We search 13 crystals of space group Amm2 for a mean nearest-neighbour distance of 1.4548 Å, within 0.0400 Å, calculating one candidate at a time with PBE+D3(BJ) in VASP.

The mean atomic mass of each candidate is already known and listed below.

```
candidate  mean atomic mass (u)
InB7N8                     18.9
ScAl2B3N6                  17.9
Fe4Te3Se                   85.6
AlB5PN5                    15.2
ScAl2BN4                   20.7
CdNiO4                     39.2
BaZrTe6                   124.3
AlB5N6                     13.8
VInP2Cl2                   49.8
Na4Au2CS                   66.2
CdSnO2                     65.8
Ga3PN2                     44.7
Ir2Br5Cl                  102.4
```

Among crystals of space group Amm2, a higher mean atomic mass has mostly gone with a larger mean nearest-neighbour distance in earlier results, and the search uses this.

Starting with ScAl2BN4, we obtain a mean nearest-neighbour distance of 1.7136 Å.

The result is above the target. We turn to AlB5N6, whose mean atomic mass is lower at 13.8 u, and obtain 1.4746 Å.

The result for AlB5N6, 1.4746 Å, meets the target of 1.4548 Å after two runs.